Question: at which strain along [001] under uniaxial stress does the uniaxial stress of ScNbO4 (P2/c) reach −4.274 GPa, within 0.400 GPa? Calculations with r2SCAN in the unnamed code answer it. Runs are possible only at -2, -1, +1 and +2 %.

The search starts at −1 %, which gives −2.168 GPa. More stretching needs more tensile stress. With the current value too high, the next setting is −2 %, which yields −4.342 GPa.

The result is within tolerance, which ends the search after two runs. By interpolation between runs, the value −4.274 GPa falls at about −1.97 %.